# PbSe (single layer): finding the biaxial strain in its plane that gives a chosen electron affinity

This section determines the biaxial strain in its plane at which PbSe (single layer) attains an electron affinity of 3.395 eV, with a tolerance of 0.010 eV. All runs use PBEsol in Quantum ESPRESSO. The settings open to calculation are -1.2, 0, +1.2 and +2.4 %.

A first calculation at 0 % gives 3.291 eV. The value falls short of the target. To learn the direction, we try −1.2 %, which gives 3.218 eV. A linear estimate from the last two runs puts the target near +1.7 %. We run at +1.2 %, the closest available setting, and obtain 3.360 eV. The target is still ahead. The next setting, +2.4 %, gives 3.425 eV. The search therefore finds no suitable setting. The target of 3.395 eV lies between the results of the adjacent settings +1.2 % and +2.4 %. Both lie outside the tolerance. The closer one is +2.4 %, which yields 3.425 eV. Interpolating linearly between the two gives about +1.8 %.